### Locating the share of Hf replaced by Zr that gives HfSe2 (CdI2 type) a chosen band gap

For HfSe2 (CdI2 type), the question is which share of Hf replaced by Zr gives a band gap of 0.685 eV, to within 0.010 eV. It is answered with HSEsol calculations in VASP. The crystal structures had been relaxed beforehand with PBE+D3(BJ). Calculations are restricted to 0, 25, 50, 75 and 100 %, with no values in between.

At 100 %, the first result is 0.574 eV.

Too low at the first, end-of-range setting. That leaves settings on one side only. The next, 75 %, gives 0.622 eV.

Drawing a straight line through the last two results gives about 42 %, so the next run is at 50 %, the nearest setting. It gives 0.683 eV.

This is within the tolerance, so the search ends.